Target: a maximum zone-centre phonon frequency without LO shift of 414.76 cm⁻¹ for WMoTe2S2 (P3m1), within 1.00 cm⁻¹. Setting: biaxial strain in the (0001) plane. Method: PBE+D3(BJ) in the unnamed plane-wave code. Calculations are available only at 0, +1.5, +3 and +4.5 %.

Run one uses +1.5 % and gives 407.17 cm⁻¹. The value lies below the target. A second run, at +4.5 %, gives 388.61 cm⁻¹ and shows the direction. A linear estimate from the last two runs gives about +0.3 %. We run at 0 %, the closest setting, and obtain 414.18 cm⁻¹. The result lies within the tolerance. The search ends after three runs.